# Tuning the volume per atom of Cs2SnI4BrCl (I4mm) by varying the biaxial strain in the (001) plane

For Cs2SnI4BrCl (I4mm), the biaxial strain in the (001) plane was varied to bring the volume per atom to 40.6 Å³, within 0.1 Å³. Each run was a PET-OMat-S+D3(BJ) calculation in UPET 0.3.1. Runs were possible only at the settings -1.5, 0, +1.5 and +3 %, so the calculations were limited to these values.

The first setting tried was 0 %, and the result was 41.2 Å³. At this point the value was too high. From physics, stretching a crystal usually gives it more volume. Following this, −1.5 % was run next and gave 40.6 Å³. As this was close enough to 40.6 Å³, the search was finished.